**Finding the pressure that gives Si3Sn (P3m1) a target minimum optical phonon frequency**

For Si3Sn (P3m1), I want the pressure that puts the minimum optical phonon frequency at 63.6 cm⁻¹, within 0.4 cm⁻¹. The runs use PBEsol in GPAW. My calculations cover 0, 1, 2 and 3 GPa and nothing else.

Starting at 3 GPa, I get 54.9 cm⁻¹.

The first run uses the setting at one end of the range and gives a value that is too low. Only settings on one side remain, so 2 GPa comes next. It gives 57.9 cm⁻¹.

Drawing a straight line through the last two results, I expect the target at about 0.1 GPa. At 0 GPa, the nearest setting, I get 63.7 cm⁻¹.

This falls within the tolerance, so I ended the search.